## A target effective electron mass among crystals of three elements

Question: which of 13 crystals of three elements has an effective electron mass of 0.25 mₑ, within 0.02 mₑ? The effective electron mass is calculated with GLLB-SC in GPAW, one candidate at a time. Before these calculations, the crystal structures had been relaxed with PBE. The minimum direct gap of every candidate is known from earlier calculations and listed below.

| candidate | minimum direct gap (eV) |
|---|---|
| GaAlN2 (R3m) | 4.1 |
| Si3GeO8 (P-4m2) | 8.2 |
| Ge2N2O (Imm2) | 4.5 |
| Si2GeO6 (C222) | 7.8 |
| SiGeO4 (P2_1/c) | 4.8 |
| ZnSn5Se6 (R3) | 1.2 |
| RbYS2 (R-3m) | 5.2 |
| Zn5Hg3S8 (P3m1) | 1.3 |
| CsSrBr3 (P1) | 8.2 |
| Ga3AlN4 (Pm) | 3.6 |
| HfSi4C5 (Cm) | 2.6 |
| Ba3TiO5 (I4/mcm) | 5.5 |
| CdHg5Te6 (C2) | 1.1 |

Since a larger minimum direct gap has mostly meant a larger effective electron mass for crystals of three elements in earlier results, the next candidate is picked by its minimum direct gap.

Starting with Si3GeO8, the calculated effective electron mass is 0.66 mₑ. The result is too high. Next comes Ge2N2O, whose minimum direct gap is smaller (4.5 eV). It gives 0.34 mₑ. Linear estimate: a minimum direct gap of about 3.5 eV. Nearest remaining candidate Ga3AlN4 (3.6 eV), result 0.22 mₑ. The linear estimate from the last two results is a minimum direct gap of about 3.8 eV. The closest remaining candidate is GaAlN2, at 4.1 eV: 0.24 mₑ. This crystal fits the target, so the search stops here.